Using HSE06 in the unnamed code, we calculate the maximum gap near the Fermi level of 10 point defects in crystals that contain gallium one by one until a value of 0.533 eV, within 0.070 eV, is found.

For each candidate, the distance to the site's neighbours from earlier calculations is given in the table below.

\begin{tabular}{lrrr}
\hline
candidate & crystal structure & defect & mean distance to neighbours (Å) \\
\hline
Ga2TeSe2 & I4\_1md & Sn-doped, cell of 40 atoms & 2.7839 \\
GaHgSbTe & R3m & 12.5\% Se & 2.6800 \\
SrGa2Te4 & Cccm & Ba-doped, cell of 28 atoms & 3.5841 \\
LaGaO3 & R-3c & 4.17\% P & 2.2315 \\
Mg2GaCuSe4 & I-42m & As-doped, cell of 40 atoms & 2.5049 \\
ZnGa2O4 & spinel & Se-doped, cell of 28 atoms & 2.1766 \\
ZnGa2S4 & P-42m & Cd-doped, cell of 28 atoms & 2.5103 \\
Ga2In5As5P2 & R3m & Cd-doped, cell of 56 atoms & 2.5753 \\
ZnGaNO & Pca2\_1 & Se-doped, cell of 32 atoms & 2.3760 \\
AgGaS2 & I-42d & 10\% In & 2.4624 \\
\hline
\end{tabular}

The choice of the next candidate follows a tendency seen in earlier results for point defects in crystals that contain gallium, where a larger distance to the site's neighbours mostly goes with a smaller maximum gap near the Fermi level. We start with As-doped Mg2GaCuSe4, which gives 1.109 eV. Because this is too high, the search moves to GaHgSbTe with 12.5% Se, a crystal with a larger distance to the site's neighbours of 2.6800 Å. Its result is 0.223 eV. From the last two results, a linear estimate suggests a distance to the site's neighbours of about 2.6187 Å. We therefore calculate Cd-doped Ga2In5As5P2, whose distance to the site's neighbours of 2.5753 Å is the closest left, and obtain 0.557 eV. With this result, the crystal sought has been found, after three runs in total.